Which of these 9 crystals that contain phosphorus has a longitudinal speed of sound of 6.397 km/s, within 0.200 km/s? The longitudinal speed of sound is calculated with PET-OMat-S in UPET 0.3.1, one candidate at a time. The volume per atom of each candidate comes from earlier calculations and is collected in the following table.

| candidate | structure | volume per atom (Å³) |
|---|---|---|
| LuFe4P12 | Im-3 | 13.77 |
| Ga4SbAsP2 | Cm | 23.68 |
| Al3As2P | Cc | 22.60 |
| Na4Ag5P3 | P-1 | 32.89 |
| AgPSe | Pnma | 23.41 |
| TaNbP2 | Pmm2 | 16.06 |
| BaFe2AsP | I4mm | 19.18 |
| Al3Ga3P2N4 | Cm | 13.85 |
| AlInP2 | R3m | 23.50 |

As a guide, earlier results show that crystals that contain phosphorus with a larger volume per atom mostly have a lower longitudinal speed of sound.

1. A first calculation for BaFe2AsP yields a longitudinal speed of sound of 4.741 km/s.
2. To bring the value up, a crystal with a smaller volume per atom is needed. Al3Ga3P2N4, with a volume per atom of 13.85 Å³, gives 7.694 km/s.
3. A linear estimate based on the last two results gives a volume per atom of about 16.19 Å³. Since TaNbP2 is nearest among those left, at 16.06 Å³, it is calculated next and gives 6.439 km/s.

This is the crystal that was being looked for, so the search ends here.